Target: a Young's modulus of 266.2 GPa, within 9.0 GPa. Candidates: 12 crystals of the CsCl type. Method: PBEsol in ABINIT, one candidate per run. From earlier calculations, the volume per atom is known for each candidate. The values are:

```
candidate,volume per atom (Å³)
NbV,15.31
LiIn,18.84
GaRu,13.39
ZnAu,15.28
CaIn,27.34
LuAu,21.01
NbMo,16.32
CsAu,36.33
AlRu,13.23
LaMg,29.81
LaZn,25.14
ZrRu,16.88
```

Among crystals of the CsCl type, a larger volume per atom has mostly gone with a lower Young's modulus in earlier results. The search uses this as a guide.

For ZnAu, the first candidate, the Young's modulus is 69.3 GPa. The value is too low. The candidate AlRu has a smaller volume per atom, 13.23 Å³, and its result is 297.7 GPa. By a linear estimate, the target corresponds to a volume per atom of about 13.51 Å³. Among the remaining crystals, GaRu at 13.39 Å³ is closest. It gives 267.8 GPa. The crystal meets the criterion, so no further candidate is needed. Total: three runs.